# Matching a wanted mean nearest-neighbour distance within a set of crystals of space group Pbam

This search looks among 12 crystals of space group Pbam for one with a mean nearest-neighbour distance of 2.7675 Å, within 0.0200 Å. Candidates are calculated one by one with PBE in VASP. The following table lists the candidates with their mean atomic mass, known beforehand.

```
candidate  mean atomic mass (u)
Ta2S5                     74.60
Sr2HfO4                   59.68
In3Pd5                   109.57
Mg2SnO4                   33.05
S                         32.06
Ca2SnO4                   37.55
Na2NiCl4                  35.21
Ga3Pd5                    92.66
Ca2GeO4                   30.97
Ca2V2O5                   29.12
KCO2                      20.78
Ca2PbO4                   50.19
```

Among crystals of space group Pbam, a higher mean atomic mass mostly goes with a larger mean nearest-neighbour distance. This follows from earlier results and guides the search.

The search begins with Sr2HfO4. Its mean nearest-neighbour distance is 2.2202 Å. The result is below the target. The next choice is In3Pd5, with a higher mean atomic mass of 109.57 u. It gives 2.7686 Å. The result is close enough to the target of 2.7675 Å. This crystal is the answer, found after two runs.